A target ionisation energy among films with (001) faces

Which of 12 films with (001) faces has an ionisation energy of 6.217 eV, within 0.200 eV? The ionisation energy is calculated with PBEsol in Quantum ESPRESSO, one candidate at a time. Earlier calculations give the mean nearest-neighbour distance of each candidate, as listed below.

```
candidate,crystal structure,film,mean nearest-neighbour distance (Å)
KI(001),–,"8 Å, K at the surface",3.3795
NbGaO4(001),C2/m,6.3 Å,1.8839
Cs2Se(001),Pnma,5.3 Å,3.3941
ScInO3(001),C2/m,13.1 Å,2.0727
YVO4(001),I4_1/a,11.1 Å,1.8088
CO2(001),P4_12_12,4.2 Å,1.2885
Sc2GaN3(001),I4/mmm,6.6 Å,2.0980
ScTaO4(001),C2/m,13.0 Å,1.9301
ZrO2(001),P4_2/mnm,4.8 Å,2.0001
Al2Ge2O7(001),C2/c,9.1 Å,1.7488
MgGeO3(001),Pnma,9.9 Å,1.9039
KSbO2(001),C2/c,11.5 Å,2.1465
```

Earlier results for films with (001) faces show that those with a larger mean nearest-neighbour distance mostly have a lower ionisation energy, and this guides the choice. Calculated first, Al2Ge2O7(001) gives an ionisation energy of 7.975 eV. That is too high, so a crystal with a larger mean nearest-neighbour distance comes next: KSbO2(001), with 2.1465 Å. It gives 4.468 eV. A linear estimate puts the target near a mean nearest-neighbour distance of 1.9482 Å, so ScTaO4(001), the nearest remaining at 1.9301 Å, comes next. The result is 6.753 eV. The last two results, joined by a straight line, suggest a mean nearest-neighbour distance of about 1.9809 Å. Among the remaining crystals, ZrO2(001) at 2.0001 Å is closest. It gives 4.696 eV. Going by the results so far and the rule that guided the search, the wanted crystal should have a mean nearest-neighbour distance between 1.9301 Å and 2.0001 Å. None of the untried candidates lies in that range, so the search ends here. The closest result came from ScTaO4(001), with 6.753 eV.